Search among single layers for a target work function

This search covers 11 single layers. It looks for a work function of 5.446 eV, within 0.030 eV. Each run is a PBE+rVV10L calculation in VASP 6.6.1 for a single candidate.

Earlier calculations give the mean nearest-neighbour distance for every candidate. The table lists them.

| candidate | mean nearest-neighbour distance (Å) |
|---|---|
| NbSbSe4 | 2.63 |
| VSbSe4 | 2.56 |
| TaS2 | 2.48 |
| Ta2SiTe2 | 2.65 |
| Ta2SiSe2 | 2.57 |
| ZrTiTaS6 | 2.47 |
| ZrTiWS6 | 2.45 |
| VSnSe4 | 2.56 |
| ZrVSe4 | 2.57 |
| Ta2SiS2 | 2.51 |
| TaSe2 | 2.61 |

Earlier results for single layers show a trend. Those with a larger mean nearest-neighbour distance mostly have a smaller work function. This guides the choice of candidates. The search starts with TaSe2. The calculated work function is 5.408 eV. The value lies below the target. So the next candidate should have a smaller mean nearest-neighbour distance. Ta2SiSe2 is chosen, at 2.57 Å. Its result is 4.774 eV. Ta2SiSe2 did not bring the result closer. The mean nearest-neighbour distance is only a rough guide. Since the value is too low, ZrTiTaS6 follows. Its mean nearest-neighbour distance of 2.47 Å is smaller. The calculation gives 5.437 eV. This crystal is the one sought. The search ends after three runs.